We search for the biaxial strain in the (100) plane at which the volume per atom of HfSnO4 (Pmma) equals 19.952 Å³ within 0.060 Å³, using r2SCAN in the unnamed plane-wave code. Runs can only be done at -4.5, -3, -1.5 and 0 %. Nothing in between is available.

The first run, at 0 %, gives 20.319 Å³. We know that stretching a crystal usually gives it more volume. With the value so far too high, the next setting to try is -1.5 %. It gives 19.925 Å³. This lies within the tolerance, and the search ends.